The aim is to find the pressure at which AlCoO3 (R-3) has a mean nearest-neighbour distance of 1.856 Å, to within 0.001 Å. Calculations were carried out with PBEsol in VASP 6.6.1. The available settings are limited to 0, 3, 6 and 9 GPa.

Starting at 0 GPa, the calculation returns 1.863 Å.

The result up to this point is too high. Given that pressure usually brings the atoms closer together, the setting 6 GPa is taken next, and it gives 1.850 Å.

A linear estimate from the last two results places the target near 3.2 GPa, so the next run is made at 3 GPa, yielding 1.856 Å.

This result is close enough to the target, within the stated tolerance, and the search ends at this point.